### Volume per atom across crystals of two elements: locating a wanted value

This search goes through 12 crystals of two elements to find one whose volume per atom is 20.82 Å³, within 0.70 Å³. Candidates are run one at a time with MS2 in VASP 6.6.1.

For every candidate, the mean atomic mass is known beforehand and given below.

| candidate | structure | mean atomic mass (u) |
|---|---|---|
| CuO | CsCl type | 40 |
| TaS2 | CdI2 type | 82 |
| MnZn | WC type | 60 |
| CuO | wurtzite | 40 |
| InTe | rock salt | 121 |
| GaAs | wurtzite | 72 |
| BAs | zinc blende | 43 |
| Mn3Sb | Cu3Au type | 72 |
| BP | zinc blende | 21 |
| InPd | CsCl type | 111 |
| CuPd | R-3m | 85 |
| CdTe | zinc blende | 120 |

Among crystals of two elements, a higher mean atomic mass has mostly gone with a larger volume per atom in earlier results, and the search uses this to choose the next candidate.

1. Our first calculation, for CuO (wurtzite), gives a volume per atom of 11.04 Å³.
2. The result is below the target. We move to a crystal with a higher mean atomic mass, TaS2 at 82 u, and obtain 20.46 Å³.

That settles it after two runs: this crystal is the one we were looking for.